**Selecting from crystals that contain tungsten by density**

Among 12 crystals that contain tungsten, we look for one with a density of 10.225 g/cm³, within 0.400 g/cm³. The density is calculated with AM05 in SIESTA for one candidate after another. The following table gives the mean atomic mass of all candidates, known before the search begins.

| candidate | mean atomic mass (u) |
|---|---|
| W2MoO9 (P-3m1) | 50.64 |
| AlRu2W (Heusler) | 103.24 |
| Nb2W3C2N3 (Pm) | 80.34 |
| ZrTiWMoO8 (Pm) | 45.57 |
| TiVWN3 (Imm2) | 54.11 |
| Nb3VWC5 (R3m) | 57.36 |
| ZrVW2Si4 (Pm) | 77.77 |
| Ti2WSi2 (P4/mbm) | 67.15 |
| WSi2 (P6_222) | 80.00 |
| WO3 (P6/mmm) | 57.96 |
| HfW (P4/mmm) | 181.17 |
| TaRuWMo (F-43m) | 140.45 |

We let earlier results for crystals that contain tungsten guide the choice. In those, a higher mean atomic mass mostly came with a higher density.

First we calculate TaRuWMo and find 15.130 g/cm³.

The value lies above the target. Moving to a lower mean atomic mass, we calculate WSi2, whose mean atomic mass is 80.00 u, and get 10.012 g/cm³.

This value is within the tolerance, so this crystal is the one we wanted.